Using PET-OMat-S in UPET 0.3.1, runs at several settings of the strain along [001] under uniaxial stress are made until the density of Ta3NbC4 (Cmmm) lies within 0.020 g/cm³ of 12.765 g/cm³. Calculations are available only at -3, -1.5, 0, +1.5 and +3 %.

At 0 %, the first run yields 12.585 g/cm³. The value so far is too low. Since stretching a crystal usually lowers its density, the next setting is −1.5 %, which gives 12.665 g/cm³. The last two runs, joined by a straight line, point to about −3.4 %. At −3 %, the nearest available setting, the result is 12.754 g/cm³. The result lies within the tolerance, so the search stops here.